This search asks which of 11 crystals of space group I4mm that contain chlorine reaches a formation energy of −1.4169 eV/atom, with a tolerance of 0.0900 eV/atom. The calculations use PBE in GPAW 26.7.0 and treat the candidates one by one.

Before calculating anything, we collect the known mean atomic mass of every candidate in a table.

| candidate | mean atomic mass (u) |
|---|---|
| Cs2SnI5Cl | 117 |
| K2OsBrCl5 | 58 |
| K2WBr5Cl | 77 |
| K2WBrCl5 | 58 |
| Cs2InSbBrCl5 | 76 |
| Ba3CaCl4F4 | 56 |
| In4Tl4I3Br4Cl | 126 |
| In4Tl4IBr4Cl3 | 114 |
| BaCa3Cl4F4 | 40 |
| Cs2YInBrCl5 | 73 |
| Cs2InBiBrCl5 | 85 |

Earlier results for crystals of space group I4mm that contain chlorine show that those with a higher mean atomic mass mostly have a higher formation energy as well, and we can use this to guide our choice.

We begin with In4Tl4I3Br4Cl, whose formation energy comes out as −0.7374 eV/atom. This is too high, so we next try a crystal with a lower mean atomic mass: In4Tl4IBr4Cl3, whose mean atomic mass is 114 u. It gives −0.8052 eV/atom. To bring the value down toward the target, we pick a crystal with a lower mean atomic mass, namely Cs2InBiBrCl5 with 85 u. It yields −1.4367 eV/atom. That is close enough to −1.4169 eV/atom, which makes this crystal the one we wanted. We needed three runs to find it.